The target is a static permittivity of 16.7, with a tolerance of 1.0, among 12 crystals that contain nitrogen. Each candidate is calculated separately with PBEsol in the unnamed code. The table lists the band gap for each candidate, as obtained in earlier calculations.

| candidate | structure | band gap (eV) |
|---|---|---|
| Zr2TiZn3N6 | P31m | 1.728 |
| Hf2SN2 | P6_3/mmc | 0.807 |
| SiCN2 | Pmn2_1 | 1.365 |
| ZnH4SN2 | P2_1 | 3.064 |
| CN | Pnnm | 3.769 |
| Mg2SiGeN4 | I-4 | 3.372 |
| Sc3Al5N8 | Pm | 3.201 |
| AlGa4InN6 | Cm | 1.396 |
| ZnCN2 | R-3m | 1.999 |
| Ge5SnN8 | R-3m | 1.302 |
| Al2GaInN4 | I-4 | 2.043 |
| ZrSi4GeN8 | C2/m | 1.333 |

Among crystals that contain nitrogen, a larger band gap has mostly gone with a lower static permittivity in earlier results, so the next candidate is chosen accordingly.

First up is Al2GaInN4. Its static permittivity comes out at 10.2.

To bring the value up, the next candidate has a smaller band gap: Zr2TiZn3N6 (1.728 eV). The result is 52.8.

Drawing a straight line through the last two results gives a band gap of roughly 1.995 eV. The closest remaining match is ZnCN2 at 1.999 eV, with a result of 17.0.

With this result inside the tolerance, the search is complete after three runs.